We search for the share of Cl replaced by I that brings the mean nearest-neighbour distance of KCl (rock salt) to 3.114 Å, with a tolerance of 0.020 Å. Each run uses LAK in VASP. Only the settings 0, 25, 50, 75 and 100 % are available for runs.

We start at 50 % and obtain 3.357 Å. This is too high, and one run does not show which way to go. A second run at 25 % gives 3.250 Å.

The step helped but was too small. At 0 % the result is 3.116 Å. The deviation from the target of 3.114 Å is within the tolerance, so no further runs are needed.